Share of In replaced by Al as a route to a target density in ScIn3O6 (R3)

For ScIn3O6 (R3), the aim is a density of 5.43 g/cm³, within 0.10 g/cm³, and the share of In replaced by Al needed for it is sought through calculations with PBEsol in VASP. Runs could be performed at 0, 33.3, 50, 83.3 and 100 % and at no other settings.

To begin with, a run at 33.3 % gives 5.83 g/cm³. A second run at 0 % is needed, because the value is too high and one run does not reveal which way to move. It gives 6.45 g/cm³. By a linear estimate from the last two runs, the target lies at about 55 %. At 50 %, the nearest setting available, the value is 5.48 g/cm³. Since this is within the tolerance of the target value, the search was complete after three runs.